Screening crystals of four elements for a target effective electron mass

There are 11 crystals of four elements. We need one with an effective electron mass of 1.88 mₑ within 0.04 mₑ. Each candidate is run separately with r2SCAN in the unnamed code. From earlier calculations, the minimum direct gap of every candidate is known. It is listed below.

```
candidate   structure  minimum direct gap (eV)
BaCaTi2O6        Pmm2                    2.781
Si3Ge2SnN8         Cc                    3.350
LuScB2O6          R-3                    5.031
In6SbAsP4        C222                    0.469
Y2ScAlO6         C2/m                    4.843
La2ScGaO6        C2/m                    4.741
AlIn2AsP2          Cm                    1.384
TaNbH2O6           R3                    3.342
BaTiAl2O6         R32                    1.972
LiYRhSb         F-43m                    1.158
BaTi2PbO6        Pmm2                    2.422
```

Guide for the choice: among crystals of four elements, a larger minimum direct gap has mostly come with a larger effective electron mass in earlier results.

1. Start: AlIn2AsP2, with an effective electron mass of 0.10 mₑ.
2. The value falls short. A crystal with a larger minimum direct gap should help. LuScB2O6, at 5.031 eV, gives 1.87 mₑ.

This is the crystal that was looked for. The search ends after two runs.